Which of 8 crystals of 5 elements has a bulk modulus of 62.03 GPa, within 5.00 GPa? The bulk modulus is calculated with PBEsol in VASP, one candidate at a time. Earlier calculations give the formation energy of each candidate:

| candidate | formation energy (eV/atom) |
|---|---|
| ScInSiGeO7 (P1) | −2.49 |
| LuScAlInO6 (R3) | −2.94 |
| Ti2SiGeN4O2 (P1) | −1.52 |
| AlGa3SbAs2P (Pm) | −0.29 |
| BaSrZrTiO6 (Pmmm) | −3.30 |
| Cs2CdSeSO6 (R3m) | −1.48 |
| Mg2ZnHgTe3S (Pmm2) | −0.61 |
| ZrHfSiGeO8 (I-4) | −2.97 |

The choice is guided by earlier results for crystals of 5 elements: where the formation energy is higher, values of bulk modulus are mostly lower.

The search starts with BaSrZrTiO6: 171.39 GPa. The value is too high, so Cs2CdSeSO6 is tried next for its higher formation energy of −1.48 eV/atom. It gives 39.00 GPa. By a straight line through the last two points, the target lies at a formation energy near −1.80 eV/atom. The closest candidate left, Ti2SiGeN4O2 at −1.52 eV/atom, yields 94.35 GPa. For a target of 62.03 GPa, the search rule and the results so far narrow the formation energy to between −1.52 eV/atom and −1.48 eV/atom. No untried candidate lies in this interval, so the search stops here. The closest result remains 39.00 GPa, for Cs2CdSeSO6.